Which of 12 crystals that contain indium has a shear modulus of 68.8 GPa, within a tolerance of 3.0 GPa? To answer this, the shear modulus is computed for each candidate in turn with MACE-MPA-0+D3(BJ) in MACE 0.3.16.

The table below lists the formation energy of every candidate, taken from earlier calculations.

```
candidate          formation energy (eV/atom)
YScInN3 (P3m1)                        -1.2491
In2CdSnO6 (P-3m1)                     -1.5582
LaIn2PO6 (P-3m1)                      -1.8092
InSb (wurtzite)                       -0.0444
Ga3InCd2O8 (R-3m)                     -1.7992
Lu2GaInO6 (P-6m2)                     -2.9150
ZnAlInO4 (Imma)                       -2.2131
In4Te3S (Pm)                          -0.3265
Al3InO6 (R-3)                         -2.8222
LaInTe3 (P3m1)                        -0.8127
ScInO3 (R32)                          -2.7620
AlGaInP3 (C222_1)                     -0.3723
```

Earlier results for crystals that contain indium show that those with a higher formation energy mostly have a lower shear modulus, and this tendency guides the choice of candidates.

The first calculation concerns InSb and yields a shear modulus of 17.6 GPa. As the result is too low, In2CdSnO6 is chosen next, its formation energy of -1.5582 eV/atom being lower. It produces 31.4 GPa. Since the value falls short of the target, the search turns to a crystal with a lower formation energy, namely ScInO3 (-2.7620 eV/atom). The result is 69.9 GPa. The target is reached with ScInO3, at 69.9 GPa, after three runs in total.